The aim is to find, among 12 crystals of space group I-4, a crystal whose density is within 0.20 g/cm³ of 3.60 g/cm³. Each candidate is calculated in turn with LDA in VASP.

The mean atomic mass of each candidate is already known:

```
candidate    mean atomic mass (u)
ZnCu2SiSe4                   67.1
InPS4                        45.7
TiSnS4                       49.1
Al2CdTe4                     96.7
AgAuHgSiTe4                 130.5
Ga5As4P                      67.9
GeSn5N8                      55.6
MgSi2GeN4                    26.1
ZnAg2SiSe4                   78.1
MgGeSn2N4                    48.8
ZnAu2SiSe4                  100.4
Hf5SiN8                      73.8
```

Among crystals of space group I-4, a higher mean atomic mass has mostly gone with a higher density in earlier results. The choice is guided by this.

ZnAu2SiSe4 comes first and gives 7.32 g/cm³. This is too high, so a crystal with a lower mean atomic mass follows: InPS4 (45.7 u), which gives 3.35 g/cm³. A linear estimate from the last two results places the target at a mean atomic mass of about 49.1 u. The closest remaining candidate is TiSnS4, at 49.1 u, which gives 3.46 g/cm³. The search therefore ends here, with this crystal as the one sought.